**A target mean nearest-neighbour distance among crystals of space group F-43m that contain palladium**

The task: find, among 15 crystals of space group F-43m that contain palladium, a crystal whose mean nearest-neighbour distance is 2.828 Å within 0.020 Å. We run PBE in VASP 6.6.1, one candidate at a time. Here is the mean atomic mass of every candidate, which we know beforehand.

```
candidate  mean atomic mass (u)
InNiCuPd                   85.9
NiPdRh4S8                  59.5
MnNiPdGe                   73.2
LiMgHgPd                   84.6
Cu2PdSn                    88.1
Li2InPd                    58.8
ZnBe4Pd                    34.6
GaNiCuPd                   74.6
ZrHfAlPd                  100.8
AgAu2Pd                   152.1
Ni2PdSn                    85.6
Li2GaPd                    47.5
TiPd5                      96.7
ZrPd5                     103.9
NiCuPdSn                   86.8
```

In earlier results for crystals of space group F-43m that contain palladium, the mean nearest-neighbour distance was mostly larger where the mean atomic mass was higher. This tells us which candidate to try next. The first calculation, for Ni2PdSn, gives a mean nearest-neighbour distance of 2.655 Å. Too low. We move to a higher mean atomic mass and take ZrPd5, with 103.9 u, which gives 2.748 Å. Too low, which points to a higher mean atomic mass. AgAu2Pd, at 152.1 u, gives 2.821 Å. This is the crystal we were after, found after three runs.